Looking for the biaxial strain in the (001) plane that gives CuAu3Sn4 (C2/m) a strain normal to the plane of -2.3 % (within 0.2 %). Using r2SCAN in VASP 6.6.1. Settings are limited to -2, -1, +1 and +2 %. Other values cannot be run.

Initial setting +1 %. Got -1.1 %. So far the value is too high. We know that a crystal that is stretched in a plane usually gets thinner across it. That points to +2 %, which gives -2.2 %. This meets the target of -2.3 %. Done after two runs.